We now seek, among 16 crystals that contain magnesium, a crystal with a band gap of 1.933 eV, allowing 0.100 eV. The band gap is obtained with LDA in GPAW for one candidate after another.

The following table gives, for each candidate, the mean nearest-neighbour distance obtained in earlier calculations.

```
candidate             mean nearest-neighbour distance (Å)
Mg2SnPI3 (P4/mmm)                                    2.88
MgAg3 (Cu3Au type)                                   2.85
MgZnSe2 (P3m1)                                       2.44
CaMg2Sb2 (P-3m1)                                     2.88
MgO (P4/mmm)                                         1.96
Mg2AgAu (Heusler)                                    2.79
LiMgP (half-Heusler)                                 2.56
MgH2O2 (P-3m1)                                       1.20
Mg2SeS (I-42d)                                       2.45
MgBeHgS3 (P3m1)                                      2.26
MgZn2S3 (Cm)                                         2.31
Mg2PbPBr3 (P4/mmm)                                   2.80
BaMg2As2 (P-3m1)                                     2.79
Mg5CdTe6 (C2)                                        2.86
MgSc7 (P-6m2)                                        3.11
MgSiN2 (P3m1)                                        1.77
```

Among crystals that contain magnesium, a larger mean nearest-neighbour distance has mostly gone together with a smaller band gap in earlier results, and the search makes use of this.

The first candidate is LiMgP, whose band gap comes out as 1.386 eV. Since the value is too low, the next candidate is MgBeHgS3, with a smaller mean nearest-neighbour distance of 2.26 Å. Its result is 1.280 eV. Contrary to the rule of thumb, MgBeHgS3 lies further from the target. Evidently the mean nearest-neighbour distance is not the whole story, and we continue. To bring the value up, we move to a smaller mean nearest-neighbour distance and take MgO, at 1.96 Å. The calculation gives 1.867 eV. With this, the crystal that matches the target of 1.933 eV has been found.